The hunt for a set density among crystals that contain gold

There are 11 crystals that contain gold to choose from, and the target is a density of 10.18 g/cm³, within 0.30 g/cm³. Each candidate gets its own PBE calculation in GPAW. The mean atomic mass of every candidate is already known and is listed below.

| candidate | structure | mean atomic mass (u) |
|---|---|---|
| Cs2Au2Br3Cl3 | Fmm2 | 101 |
| VAuTe2 | P-3m1 | 126 |
| ScAuTeS | R3m | 100 |
| In3Au7Sn2Bi3 | P3m1 | 173 |
| MnAuSb | I-4m2 | 125 |
| Ag2AuSn | Pmm2 | 133 |
| NiCuAuSn | Pmn2_1 | 109 |
| MnAuSb | half-Heusler | 125 |
| AuPt | R-3m | 196 |
| Au2Sb | P4/nmm | 172 |
| NiAuSn2 | P-3m1 | 123 |

For crystals that contain gold, earlier calculations suggest that the density is mostly higher when the mean atomic mass is higher. The choice of candidates follows that trend.

The first candidate is Ag2AuSn, and its density comes out as 11.33 g/cm³.

Since the value is above the target, NiAuSn2 follows, its mean atomic mass of 123 u being lower. It returns 10.14 g/cm³.

The search stops at NiAuSn2, whose value of 10.14 g/cm³ meets the target.